We searched for the strain along [0001] under uniaxial stress that brought the minimum direct gap of SrCaTeS (R3m) to 3.238 eV, within 0.007 eV, using HSE06@PBE calculations in GPAW. The calculations started from crystal structures that had been relaxed with PBE. Calculations were possible only at -2, -1, 0, +1 and +2 %, so the search was restricted to these settings.

Starting at 0 %, the calculation returned 3.218 eV. Because the value was too low and one run could not tell the direction, the next run was placed at +2 %. It gave 3.089 eV. The last step went the wrong way, so the next run was made on the other side, at -1 %. It gave 3.251 eV. Both -1 % and 0 % were run, and their results bracketed 3.238 eV without either falling inside the tolerance. The nearer one was -1 %, which gave 3.251 eV. Joining the two results by a straight line suggested that the target would be met at about -0.6 %.

For reference, the runs described above are given below in the order in which they were performed.

```
strain (%)  minimum direct gap (eV)
0                             3.218
2                             3.089
-1                            3.251
```